## Finding the biaxial strain in the (0001) plane that gives W2Mo3N5 (P-6m2) a chosen volume per atom

We asked at which biaxial strain in the (0001) plane the volume per atom of W2Mo3N5 (P-6m2) reaches 10.02 Å³, to within 0.02 Å³, and answered this with PET-MAD-S 1.6 calculations in UPET. The setting can take only the values -1.6, -0.8, 0, +0.8 and +1.6 %, and no other values were available for the calculations.

The search begins at 0 %, with a result of 10.11 Å³. Our value is too high. We know that stretching a crystal usually gives it more volume, so the next setting to try is -0.8 %, and it yields 10.01 Å³. This is within the tolerance, so the search is complete.